The question is which of 10 crystals of space group Ima2 has a minimum direct gap of 1.1 eV, within 0.2 eV. It is answered by calculating the minimum direct gap of the candidates one by one, with PBEsol in VASP. Earlier calculations have provided the formation energy of all candidates. They are collected in the following table.

```
candidate  formation energy (eV/atom)
ZrSnN2                         -0.794
RbHClF                         -1.832
GaBSeO2                        -1.497
In2Pb2O5                       -1.316
GeO2                           -1.681
HfSnN2                         -0.857
SiO2                           -2.879
CO2                            -0.984
GaBSO2                         -1.573
MgZrN2                         -0.976
```

Among crystals of space group Ima2, a higher formation energy has mostly been found together with a smaller minimum direct gap in earlier results. The search is guided by this rule. To begin with, the minimum direct gap of GaBSeO2 is calculated. It is 1.6 eV. The result lies above the target. For this reason In2Pb2O5 is taken next, as its formation energy is higher (-1.316 eV/atom). A value of 1.1 eV is obtained. This crystal is therefore the one that was looked for, and the search is complete.